Which of 12 films that contain tellurium has an electron affinity of 3.6 eV (tolerance 0.1 eV)? Candidates are evaluated sequentially with HSEsol in VASP 6.6.1. All structures had been relaxed with r2SCAN prior to these calculations. Previously calculated band gaps for all candidates are as follows.

<table>
<tr><th>candidate</th><th>crystal structure</th><th>film</th><th>band gap (eV)</th></tr>
<tr><td>HgCdTe2(11-20)</td><td>P3m1</td><td>4.6 Å</td><td>2.6</td></tr>
<tr><td>GeSn2Te2Se(11-20)</td><td>P3m1</td><td>8.5 Å</td><td>1.1</td></tr>
<tr><td>GeSnTeSe(11-20)</td><td>R3m</td><td>6.3 Å</td><td>0.9</td></tr>
<tr><td>Cd2Hg3Te3Se2(010)</td><td>Cm</td><td>4.6 Å</td><td>2.2</td></tr>
<tr><td>Sc2GeTe4(100)</td><td>I-4m2</td><td>5.8 Å</td><td>1.4</td></tr>
<tr><td>Cd5TeSe2S2(100)</td><td>I-4m2</td><td>8.6 Å</td><td>1.9</td></tr>
<tr><td>Cd2HgTeS2(11-20)</td><td>P3m1</td><td>6.4 Å</td><td>2.1</td></tr>
<tr><td>MgTe(001)</td><td>rock salt</td><td>14.9 Å</td><td>1.1</td></tr>
<tr><td>ZnHgTeSe(11-20)</td><td>R3m</td><td>8.6 Å</td><td>1.7</td></tr>
<tr><td>ZnHg2Te3(010)</td><td>Imm2</td><td>6.9 Å</td><td>1.7</td></tr>
<tr><td>Pb2TeS(11-20)</td><td>R-3m</td><td>4.4 Å</td><td>2.1</td></tr>
<tr><td>Zn5TeSeS3(010)</td><td>Imm2</td><td>5.9 Å</td><td>2.3</td></tr>
</table>

Previous results for films that contain tellurium establish a tendency for the electron affinity to be smaller where the band gap is larger. The search makes use of this.

Starting with ZnHgTeSe(11-20), the electron affinity is 4.2 eV. Since the result is too high, the next candidate has a larger band gap. HgCdTe2(11-20), with 2.6 eV, gives 3.3 eV. Assuming a straight line through the last two results, the target lies at a band gap of about 2.3 eV. Zn5TeSeS3(010) (2.3 eV) is closest and yields 3.4 eV. The last value lies below the target. Moving to a smaller band gap, Cd2HgTeS2(11-20) (2.1 eV) is calculated, and 4.1 eV is obtained. Linear estimate: band gap of about 2.2 eV. Among the remaining candidates, Cd2Hg3Te3Se2(010) (2.2 eV) is nearest and yields 3.6 eV. As this result lies within tolerance of the target value, this crystal is the one sought.